Which of 14 films with (10-10) faces has a maximum atomic spin moment of 3.36 μB, within 0.07 μB? The maximum atomic spin moment is calculated one candidate at a time with PBE in GPAW.

The following table gives the density of states near the Fermi level of every candidate. The values come from earlier calculations.

```json
[
  {"candidate": "Fe2Ni(10-10)", "crystal structure": "P-3m1", "film": "3.5 Å", "DOS within 0.2 eV of the Fermi level (states/eV per atom)": 1.201},
  {"candidate": "MnFeTe2(10-10)", "crystal structure": "P-3m1", "film": "3.6 Å", "DOS within 0.2 eV of the Fermi level (states/eV per atom)": 0.922},
  {"candidate": "Mn3Bi2P(10-10)", "crystal structure": "–", "film": "11 Å, P at the surface", "DOS within 0.2 eV of the Fermi level (states/eV per atom)": 0.497},
  {"candidate": "Nb3Mn3Bi2As4(10-10)", "crystal structure": "–", "film": "9 Å, Bi at the surface", "DOS within 0.2 eV of the Fermi level (states/eV per atom)": 0.762},
  {"candidate": "MnBi(10-10)", "crystal structure": "–", "film": "11 Å, Bi at the surface", "DOS within 0.2 eV of the Fermi level (states/eV per atom)": 0.512},
  {"candidate": "CrSb(10-10)", "crystal structure": "NiAs type", "film": "13.9 Å", "DOS within 0.2 eV of the Fermi level (states/eV per atom)": 0.509},
  {"candidate": "FeCo4(10-10)", "crystal structure": "–", "film": "11 Å, Fe at the surface", "DOS within 0.2 eV of the Fermi level (states/eV per atom)": 0.988},
  {"candidate": "CoCu(10-10)", "crystal structure": "NiAs type", "film": "8.6 Å", "DOS within 0.2 eV of the Fermi level (states/eV per atom)": 0.993},
  {"candidate": "FeNi(10-10)", "crystal structure": "R-3m", "film": "5.8 Å", "DOS within 0.2 eV of the Fermi level (states/eV per atom)": 1.150},
  {"candidate": "FeTe(10-10)", "crystal structure": "NiAs type", "film": "14.3 Å", "DOS within 0.2 eV of the Fermi level (states/eV per atom)": 1.071},
  {"candidate": "Nb3Mn3Sn2As4(10-10)", "crystal structure": "–", "film": "9 Å, Sn at the surface", "DOS within 0.2 eV of the Fermi level (states/eV per atom)": 0.838},
  {"candidate": "MnSb(10-10)", "crystal structure": "NiAs type", "film": "3.5 Å", "DOS within 0.2 eV of the Fermi level (states/eV per atom)": 0.448},
  {"candidate": "TiNb3C2(10-10)", "crystal structure": "–", "film": "11 Å, Ti at the surface", "DOS within 0.2 eV of the Fermi level (states/eV per atom)": 0.663},
  {"candidate": "CoRh(10-10)", "crystal structure": "NiAs type", "film": "9.2 Å", "DOS within 0.2 eV of the Fermi level (states/eV per atom)": 1.334}
]
```

For films with (10-10) faces, a higher density of states near the Fermi level mostly goes with a smaller maximum atomic spin moment. The choice of candidate follows this.

The first candidate is FeCo4(10-10). Its maximum atomic spin moment comes out at 2.77 μB. The value is below the target, so we pick a lower density of states near the Fermi level. Nb3Mn3Bi2As4(10-10) has 0.762 states/eV per atom and gives 3.36 μB. This crystal matches the target. No further candidates are needed.